To locate the biaxial strain in its plane that brings the electron affinity of CoIrCl6 (single layer) to 5.488 eV (tolerance 0.009 eV), we carried out a series of PBE calculations with SIESTA. Calculations are available only at the following settings: 0, +0.75, +1.5 and +2.25 %.

The first setting, +0.75 %, gives a value of 5.424 eV. As the result lies below the target and a single run does not indicate which way to proceed, we tried +2.25 %, which gives 5.508 eV. The results at +0.75 % and +2.25 % bracket the target. A run at the intermediate setting +1.5 % gives 5.465 eV. The search ends without a setting that meets the tolerance. The target of 5.488 eV falls between the results obtained at +1.5 % and +2.25 %, which are adjacent among the available settings. The nearest value, 5.508 eV, belongs to +2.25 %. A straight line between the two results would reach the target at about +1.90 %.